This search looked for a crystal among 12 sheets that contain tellurium whose density of states near the Fermi level came to 0.22 states/eV per atom within 0.02 states/eV per atom, calculating each candidate in turn with r2SCAN+D3(BJ) in GPAW.

Before the search, the mean nearest-neighbour distance of each candidate was known from earlier calculations. The values were these.

```
candidate                   form  mean nearest-neighbour distance (Å)
HfTiTe2Se2          single layer                                 2.66
CuTe                    2 layers                                 2.58
HfTe2                   3 layers                                 2.88
Ti2PTe2     parallel, Te over Te                                 2.59
PdPtTeS             single layer                                 2.46
NbRhTe2Se2              2 layers                                 2.58
As2TeC2             single layer                                 2.08
GeTeSe                  4 layers                                 2.65
NbWTe2S2                2 layers                                 2.52
SnTeS                   3 layers                                 2.72
WMoTe4                  2 layers                                 2.73
CdSnTeSe                3 layers                                 2.75
```

For sheets that contain tellurium, earlier results showed that the density of states near the Fermi level was mostly lower where the mean nearest-neighbour distance was larger. The search made use of this.

1. The first candidate was NbWTe2S2, with a density of states near the Fermi level of 0.57 states/eV per atom.
2. A result that high called for a larger mean nearest-neighbour distance. The next candidate, HfTe2, with a mean nearest-neighbour distance of 2.88 Å, gave 0.16 states/eV per atom.
3. A linear estimate through the last two results suggested a mean nearest-neighbour distance near 2.83 Å. The nearest remaining candidate, CdSnTeSe at 2.75 Å, yielded 0.13 states/eV per atom.
4. CdSnTeSe did not follow the expected trend. Its result lay further from the target, showing that more than the mean nearest-neighbour distance mattered, and the search continued from there. Since the value was below the target, the search moved to a smaller mean nearest-neighbour distance with HfTiTe2Se2, at 2.66 Å, which gave 0.28 states/eV per atom.
5. The linear estimate from the last two results pointed to a mean nearest-neighbour distance of about 2.70 Å, and SnTeS, whose mean nearest-neighbour distance was 2.72 Å, came closest of the remaining crystals. It gave 0.23 states/eV per atom.

This was the crystal that had been looked for, and the search ended.